We look for a density of 3.15 g/cm³, within 0.30 g/cm³, among 10 crystals of two elements. The candidates are calculated one after the other with PBEsol, run in the unnamed code. Each candidate comes with a known mean atomic mass, as listed here.

```
candidate,structure,mean atomic mass (u)
PtSb,rock salt,158.42
Al2As,R-3m,42.96
Li2O2,P6_3/mmc,11.47
TiRh,CsCl type,75.39
PtSb2,I4/mmm,146.20
SiO2,Ibam,20.03
NbP,WC type,61.94
TiB,P6_3/mmc,29.34
CuF2,rutile,33.85
BaO,rock salt,76.66
```

Among crystals of two elements, a higher mean atomic mass has mostly gone with a higher density in earlier results. This helps us decide which candidate to try.

We start the search with Li2O2 and obtain 2.38 g/cm³. The value is below the target. We therefore choose SiO2, which has a higher mean atomic mass of 20.03 u, and obtain 2.54 g/cm³. Too low. To bring the value up, we move to a higher mean atomic mass. The next candidate is CuF2 with 33.85 u, and it gives 5.02 g/cm³. The last two results define a straight line. It reaches the target at a mean atomic mass of roughly 23.43 u, so we take TiB, with 29.34 u. The result is 3.48 g/cm³. The search ends here without a match. Judging by the results so far and the rule that guided the search, the wanted crystal should have a mean atomic mass between 20.03 u and 29.34 u. None of the untried candidates falls in that range. The closest result came from TiB, at 3.48 g/cm³.